This report covers a search for the thickness of a film with (101) faces that gives W2B (I4/mcm) a work function of 4.34 eV within 0.02 eV, based on r2SCAN calculations in VASP. The available settings are limited to 3.6, 5.4, 7.2 and 9 Å, and no runs are possible in between.

The initial calculation is made at 7.2 Å and returns 4.30 eV. The value falls short of the target. To establish which way to go, a run at 9 Å follows. It gives 4.34 eV. This agrees with the target within tolerance, which ends the search.